For HfTiPb2O6 (Pmm2), which biaxial strain in the (001) plane gives a mean nearest-neighbour distance of 2.0328 Å? Within 0.0007 Å is close enough. Calculations with PET-MAD-S 1.6 in UPET 0.3.1 will tell. Only a fixed set of settings is allowed: -1, -0.5, 0, +0.5 and +1 %.

A first calculation at +1 % gives 2.0424 Å.
The result so far is too high. Physics gives a guide here: stretching a crystal usually moves its atoms apart. Following it, we choose 0 % and obtain 2.0359 Å.
A straight line through the last two runs reaches the target at about −0.48 %. The nearest setting available is −0.5 %. It gives 2.0325 Å.
This meets the target of 2.0328 Å. We stop here.